**ZnSe2C2 (Pc): biaxial strain in the (010) plane needed for a given density**

For ZnSe2C2 (Pc), the question is which biaxial strain in the (010) plane gives a density of 5.538 g/cm³ within 0.020 g/cm³. Each run is a PBEsol calculation in Quantum ESPRESSO. The entries for this crystal cover -2.4, -1.2, 0, +1.2 and +2.4 % and no other settings.

The first run, at 0 %, gives 5.440 g/cm³. The value so far is too low. Since stretching a crystal usually lowers its density, the next run uses -2.4 %, which gives 5.616 g/cm³. A straight line through the last two runs reaches the target at about -1.3 %. The nearest available setting, -1.2 %, gives 5.526 g/cm³. This is within the tolerance of the target, and the search ends after three runs.

In the following table, the runs are listed in the order in which they were carried out.

| strain (%) | density (g/cm³) |
|---|---|
| 0 | 5.440 |
| -2.4 | 5.616 |
| -1.2 | 5.526 |